Search for a maximum zone-centre phonon frequency without LO shift target among crystals of space group P3

Which of the 11 crystals of space group P3 has a maximum zone-centre phonon frequency without LO shift of 1099 cm⁻¹, to within 30 cm⁻¹? Calculations with MACE-MPA-0 in MACE 0.3.16 answer this, taking one candidate at a time.

Known mean nearest-neighbour distance of the candidates (earlier calculations):

```
candidate,mean nearest-neighbour distance (Å)
Ta2WN3,2.050
Na2PClO8,1.619
WSi2GeO8,1.661
Hf3Ru3BiAs2,2.633
HfSi2CO8,1.552
Si2GeSnO8,1.690
Ba2Al3InO8,1.944
HfSi2PbO8,1.696
Si2GeSnTe8,2.581
Na6S5O,2.294
Tl2SnBiAsS6,2.582
```

The choice is guided by earlier results for crystals of space group P3, in which a larger mean nearest-neighbour distance was mostly accompanied by a lower maximum zone-centre phonon frequency without LO shift.

Starting with Na6S5O, the calculated maximum zone-centre phonon frequency without LO shift is 669 cm⁻¹. The result falls short of the target. The next candidate has a smaller mean nearest-neighbour distance: HfSi2PbO8 (1.696 Å), giving 1011 cm⁻¹. Too low. Next: Na2PClO8, with a smaller mean nearest-neighbour distance (1.619 Å). Result: 1098 cm⁻¹. This is the crystal sought. The search is complete after three runs.